For MgTe (wurtzite), the question is which biaxial strain in the plane normal to [001] gives a volume per atom of 32.74 Å³, within 0.06 Å³. Calculations with PBEsol, run in the unnamed plane-wave code, are used to answer it. Calculations are available only at the following settings: -3, -2.4, -1.8, -1.2, -0.6 and 0 %.

Run one is made at 0 %. It gives 33.39 Å³.

The value so far is too high. Since stretching a crystal usually gives it more volume, the next setting to try is -1.2 %, which gives 32.95 Å³.

A linear estimate from the last two results puts the target near -1.77 %. We run the closest available setting, -1.8 %, and obtain 32.73 Å³.

Since this lies within the tolerance, the search is finished.